The strain along [010] under uniaxial stress at which the volume per atom of ZrHfTi2NbN5 (Imm2) reaches 10.448 Å³, within 0.010 Å³, was sought by calculations at the PBEsol level with VASP 6.6.1. Only the settings -1, 0, +1 and +2 % can be used for the runs.

A first calculation was made at 0 %, yielding 10.519 Å³. So far the result is too high. It is known that stretching a crystal usually gives it more volume. Accordingly, −1 % is chosen as the next setting, and 10.449 Å³ is obtained. The target of 10.448 Å³ is thus met within the tolerance, and the search is ended after two runs.